Finding the biaxial strain in the (11-20) plane at which Al2CuAg (R3m) reaches a target strain normal to the plane

The question is at which biaxial strain in the (11-20) plane the strain normal to the plane of Al2CuAg (R3m) reaches -1.815 %, within 0.200 %. We answer it with EAM calculations in LAMMPS. The available runs are at -2, -1, +1 and +2 % only.

We start at -2 % and get 2.273 %. The value so far is too high. Since a crystal that is stretched in a plane usually gets thinner across it, the next setting to try is +1 %, and it gives -0.946 %. From the last two runs, a straight line gives about +1.8 %. Closest available is +2 %, which gives -1.837 %. +2 % gives -1.837 %, which is within range of -1.815 %. We are done after three runs.